Among 11 crystals that contain sulfur, one with a maximum zone-centre phonon frequency without LO shift of 398.21 cm⁻¹, within 10.00 cm⁻¹, is sought. Each candidate gets its own MACE-MPA-0+D3(BJ) calculation in MACE. Known volume per atom of the candidates, taken from earlier calculations:

```
candidate           volume per atom (Å³)
CdHgS2 (P3m1)                       25.7
NbCu3Te2S2 (Cmm2)                   22.5
Ag2Bi2SO3 (Imm2)                    18.1
Sb4Te4SeS (P2/m)                    29.5
Mg2SO4 (P2/c)                       14.6
AlAgS2 (P3m1)                       18.1
HfSn4S10 (C2/m)                     22.1
Al6Se5S (Cm)                        24.3
Gd2SO2 (I4/mmm)                     17.0
WMo3S8 (Imm2)                       17.9
Ba2Ca2BiAsS (I4mm)                  33.4
```

For crystals that contain sulfur, earlier calculations found a lower maximum zone-centre phonon frequency without LO shift mostly where the volume per atom is larger. The next candidate is picked on that basis.

1. A first calculation for CdHgS2 gives 283.79 cm⁻¹.
2. To raise the result, the next crystal has a smaller volume per atom: NbCu3Te2S2, at 22.5 Å³. Its calculation gives 397.57 cm⁻¹.

Found after two runs: this crystal is within the tolerance of the target value.